Calculations with VASP, using PBE, are performed candidate by candidate in order to find which of 10 crystals of space group Cmm2 has an effective electron mass of 0.31 mₑ, within 0.02 mₑ. The band gap of every candidate is already known from previous calculations. The values are as follows.

\begin{tabular}{lr}
\hline
candidate & band gap (eV) \\
\hline
TiGeSn2O8 & 1.7 \\
SrZrAg2Se4 & 1.0 \\
Zn2Hg3Pb3Se8 & 0.4 \\
Na3LiBr2Cl2 & 4.3 \\
Cu2Ag2SO & 0.6 \\
Zn3CdTe2Se2 & 0.6 \\
ZrSn2Pb3O9 & 2.2 \\
Zr2SiGeO8 & 2.5 \\
ZrAg2PbTe4 & 1.0 \\
Zn2CdSnTe2Se2 & 0.4 \\
\hline
\end{tabular}

Among crystals of space group Cmm2, a larger band gap has generally gone together with a larger effective electron mass in earlier results. The search makes use of this.

The calculation for ZrAg2PbTe4, the first candidate, yields 1.61 mₑ. To lower the result, a candidate with a smaller band gap is needed, and Zn2Hg3Pb3Se8 (0.4 eV) is calculated next, giving 0.33 mₑ. This crystal therefore meets the requirement, and the search is complete.